Which of 13 point defects in crystals that contain sulfur has a change in volume per atom of -1.367 %, within 0.200 %? We calculate the change in volume per atom with PBE+D3(BJ) in VASP, one candidate at a time. From earlier calculations we already know the distance to the site's neighbours of every candidate. Here they are:

| candidate | crystal structure | defect | mean distance to neighbours (Å) |
|---|---|---|---|
| TaSnSe2S2 | P3m1 | 12.5% Cl | 2.724 |
| WSnSeS3 | P3m1 | Br-doped, cell of 24 atoms | 2.631 |
| TaTeS | P-6m2 | 25% N | 2.091 |
| ReSnS4 | P-6m2 | I-doped, cell of 24 atoms | 2.786 |
| Ga4Te3S | P3m1 | P-doped, cell of 32 atoms | 2.415 |
| WMoS4 | R3m | P-doped, +1% biaxial strain in the (0001) plane, cell of 24 atoms | 2.423 |
| Sb4Se3S3 | P2_1/m | 12.5% Cd | 2.777 |
| Hf3SeS5 | P3m1 | Cl-doped, cell of 36 atoms | 2.641 |
| Ga2In2Se3S | P3m1 | 12.5% Pb | 2.828 |
| GaIn3Se3S | P3m1 | Br-doped, −1.5% biaxial strain in the (0001) plane, cell of 32 atoms | 2.718 |
| NbSnSe2S2 | P3m1 | Bi-doped, cell of 24 atoms | 2.972 |
| TiWTe2S2 | P-6m2 | Sb-doped, cell of 24 atoms | 2.868 |
| Mo2TeS3 | Cm | Se-doped, cell of 24 atoms | 2.534 |

We pick candidates with one trend in mind. In earlier results for point defects in crystals that contain sulfur, a larger distance to the site's neighbours mostly came with a larger change in volume per atom.

Our first run is for P-doped WMoS4, which gives -2.033 %. That is too low, so the next candidate should have a larger distance to the site's neighbours: Br-doped WSnSeS3, with 2.631 Å. It gives 0.956 %. We need a lower result, which points to a smaller distance to the site's neighbours. Se-doped Mo2TeS3, with 2.534 Å, gives -1.383 %. That is close enough to the target of -1.367 %, so the search ends with this crystal after three runs.